Selecting among crystals of two elements by their longitudinal speed of sound

We searched 9 crystals of two elements for a longitudinal speed of sound of 10.9 km/s (within 0.3 km/s). The longitudinal speed of sound of each candidate was computed in turn with SevenNet-l3i5+D3(BJ) in SevenNet. Below, the candidates are listed together with their known mean atomic mass.

| candidate | mean atomic mass (u) |
|---|---|
| SiC (wurtzite) | 20 |
| CdTe (wurtzite) | 120 |
| SiO2 (P3_221) | 20 |
| CdS (wurtzite) | 72 |
| HfO2 (P2_1/c) | 70 |
| HfO2 (fluorite) | 70 |
| GaAs (zinc blende) | 72 |
| SiC (P6_3mc) | 20 |
| CdSe (wurtzite) | 96 |

Earlier results for crystals of two elements show that those with a higher mean atomic mass mostly have a lower longitudinal speed of sound, and we use this to guide the choice among them.

The first candidate is HfO2 (fluorite), with a longitudinal speed of sound of 6.1 km/s. Since the value is too low, the next candidate should have a lower mean atomic mass. We chose SiC (wurtzite), with 20 u, and found 10.9 km/s. This is close enough to 10.9 km/s to satisfy the tolerance, and we take this crystal as the result.